Calculations with r2SCAN, performed in the unnamed plane-wave code, are used to determine the biaxial strain in the (001) plane at which AlIn2BN4 (I-4) attains a minimum direct gap of 1.75 eV, to within 0.02 eV. The set of settings at which calculations were possible is limited to -2, -1, 0, +1 and +2 %.

Calculated at +2 %, the value is 1.64 eV. A value that is too low at an extreme setting leaves only one direction open. Accordingly, +1 % was examined next, and it gave 1.74 eV. This value meets the target of 1.75 eV within the tolerance, so no further runs are required.